Targeting a given electron affinity within films with (11-20) faces that contain arsenic

Among 10 films with (11-20) faces that contain arsenic, we seek one whose electron affinity is 3.97 eV within 0.02 eV, calculating candidates one by one with PBEsol in Quantum ESPRESSO 7.5. The calculations rest on structures relaxed earlier with PBE.

For each candidate, the band gap is known from earlier calculations and appears in the following table.

```
candidate           crystal structure                    film  band gap (eV)
AlAs(11-20)                  wurtzite                  10.1 Å           1.50
AlBAs2(11-20)                       –  9 Å, As at the surface           0.39
Al5B5Sb2As8(11-20)                  –  9 Å, Sb at the surface           0.38
AlB2AsP2(11-20)                  P3m1                   7.0 Å           0.71
AlGaAsN(11-20)                    R3m                   7.1 Å           0.75
Al2BAs3(11-20)                   P3m1                   7.7 Å           0.81
Al2AsP(11-20)                     R3m                  17.9 Å           0.94
GaInAsP(11-20)                   P3m1                   6.2 Å           1.03
Al5B5As8P2(11-20)                   –   9 Å, P at the surface           0.35
Al2Ga2InAs5(11-20)                R3m                   6.2 Å           0.35
```

The choice is guided by earlier results for films with (11-20) faces that contain arsenic: in these, a larger band gap mostly comes with a smaller electron affinity.

1. Al2BAs3(11-20) comes first and gives 4.39 eV.
2. The value is too high, which points to a larger band gap. The next candidate, AlAs(11-20) at 1.50 eV, gives 3.96 eV.

This crystal is the one sought, which ends the search after two runs.